### Which of the films with (100) faces has the electron affinity we want

Here we have 13 films with (100) faces, and we want the one whose electron affinity is 3.85 eV, give or take 0.10 eV. The electron affinity of each candidate gets calculated with HSE06@PBE in GPAW, one after the other. For the structures, we used ones already relaxed with PBE, a separate method from the one used here.

Here is the band gap for every candidate, taken from earlier calculations:

```
candidate        crystal structure                    film  band gap (eV)
BaS2(100)                     Cmmm                   8.6 Å            1.9
ZrHfO4(100)                  I-4m2                   6.0 Å            5.6
InAlN2(100)                 Pna2_1                   8.6 Å            2.0
SiO2(100)                   Pna2_1                  10.3 Å            4.2
InHO2(100)                  Pmn2_1                  11.7 Å            3.0
Al2GaAsN2(100)                P2_1                   5.2 Å            2.3
CsNa2BO3(100)                 Pmmn                  14.7 Å            3.7
Bi2Se3(100)                   Pnma                   5.8 Å            1.6
HgWTeO6(100)               P-42_1m                   8.0 Å            3.7
CsPbBr3(100)                I4/mcm                   8.3 Å            3.4
Cs2TeC2SN2(100)                  –  8 Å, Te at the surface            4.3
LaClO(100)                  P4/nmm                   6.2 Å            5.6
HfGeO4(100)                  I-4m2                   7.7 Å            4.3
```

Here is what guides the choice: among films with (100) faces, a larger band gap mostly goes with a smaller electron affinity, going by earlier results.

Starting with Cs2TeC2SN2(100), we get an electron affinity of 1.35 eV. Below the target. Next is InAlN2(100), whose band gap is smaller at 2.0 eV, giving 4.10 eV. Taking a straight line through the last two results, the target lands at a band gap near 2.2 eV, so we try Al2GaAsN2(100), at 2.3 eV, and get 3.86 eV. So the search is over, since this crystal is the one being looked for.